Finding the strain along [11-20] under uniaxial stress that sets the volume per atom of Y (hcp)

For Y (hcp), the volume per atom should be 33.65 Å³, within 0.03 Å³. Which strain along [11-20] under uniaxial stress gives this? r2SCAN calculations in VASP are used to find out. Runs are possible only at -1.5, -0.75, 0, +0.75 and +1.5 %.

First run: -0.75 %. Result: 33.41 Å³.

So far the value is too low. Since stretching a crystal usually gives it more volume, we move to +0.75 %. The result is 33.66 Å³.

This meets the target 33.65 Å³. No further runs are needed.